I tried to determine the thickness of a film with (10-10) faces at which Mo3P2C (R32) reaches a mean nearest-neighbour distance of 2.226 Å, allowing a deviation of 0.003 Å. All runs were done with PBEsol in the unnamed code. The settings available to me were 4.7, 6.2, 7.8 and 9.4 Å, and no others.

For a starting point I chose 6.2 Å. This gave 2.205 Å.

The value was below the target, but with only one run I did not know in which direction to change the setting. I therefore tried 9.4 Å next and got 2.242 Å.

Between 6.2 Å and 9.4 Å the result passes the target, so I ran 7.8 Å next. This gave 2.225 Å.

The run at 7.8 Å gave 2.225 Å, which is close enough to 2.226 Å. In total I needed three runs.